I looked for the pressure that gives CuPd (CsCl type) a density of 10.447 g/cm³, allowing 0.040 g/cm³ either way. The calculations use MACE-MPA-0 in MACE. The available runs cover 0, 3, 6 and 12 GPa and nothing in between.

At 0 GPa the result is 10.217 g/cm³. At this point the value was too low, and it is known that pressure raises the density. Following that, I tried 6 GPa, which gave 10.611 g/cm³. A straight line through the last two runs reaches the target at about 3.5 GPa. The nearest setting available is 3 GPa, which gives 10.422 g/cm³. This lies close enough to the target of 10.447 g/cm³, and I stopped after three runs.

The table below gives every run, in the order in which I ran them.

```
pressure (GPa)  density (g/cm³)
0                        10.217
6                        10.611
3                        10.422
```